We searched 10 crystals that contain scandium for a linear thermal expansion coefficient at 300 K of 10.0 ×10⁻⁶/K (tolerance 0.3 ×10⁻⁶/K), calculating one candidate after another with PBEsol in VASP. From earlier calculations, the candidates have the following formation energies:

```json
[
  {"candidate": "YSc2N3 (P-3m1)", "formation energy (eV/atom)": -1.98},
  {"candidate": "ScTi2B6 (R-3m)", "formation energy (eV/atom)": -1.04},
  {"candidate": "Sc4As3P (Pm-3m)", "formation energy (eV/atom)": -1.44},
  {"candidate": "Sc2AlN3 (I4/mmm)", "formation energy (eV/atom)": -1.74},
  {"candidate": "Sc2GaCu3O6 (C2/m)", "formation energy (eV/atom)": -2.07},
  {"candidate": "ScPdSi (Pnma)", "formation energy (eV/atom)": -1.04},
  {"candidate": "Sc3AlN4 (Imm2)", "formation energy (eV/atom)": -1.74},
  {"candidate": "ScAl3 (Cu3Au type)", "formation energy (eV/atom)": -0.48},
  {"candidate": "LaSc3P4 (Pm-3m)", "formation energy (eV/atom)": -1.40},
  {"candidate": "BaScGeH (P-6m2)", "formation energy (eV/atom)": -0.60}
]
```

Earlier results for crystals that contain scandium suggest that the linear thermal expansion coefficient at 300 K is mostly larger where the formation energy is higher, and the search uses this as a guide.

Starting with ScPdSi, we obtain 11.4 ×10⁻⁶/K. The value is too high, so the next candidate, LaSc3P4, has a lower formation energy (-1.40 eV/atom). It yields 10.9 ×10⁻⁶/K. From the last two runs, a linear estimate points to a formation energy of about -2.05 eV/atom. Sc2GaCu3O6, with -2.07 eV/atom, is closest among the rest and yields 3.1 ×10⁻⁶/K. A straight line through the last two results puts the target at a formation energy of about -1.48 eV/atom. Of those left, Sc4As3P comes nearest (-1.44 eV/atom), and it gives 10.2 ×10⁻⁶/K. That identifies the crystal sought, and no further candidates are needed.